Our task is to locate the biaxial strain in the (001) plane that brings the volume per atom of YH3 (Fm-3m) to 8.316 Å³, within 0.007 Å³, by means of PBEsol calculations in GPAW 26.7.0. Only the settings -2.4, -1.2, 0, +1.2 and +2.4 % may be used for runs. Intermediate values are not accessible.

We begin at 0 %, which yields 8.232 Å³. Because stretching a crystal usually gives it more volume, a result that is too low tells us on which side of the current setting to look. The next run uses +2.4 % and yields 8.319 Å³. This agrees with the target within the tolerance, and the search concludes.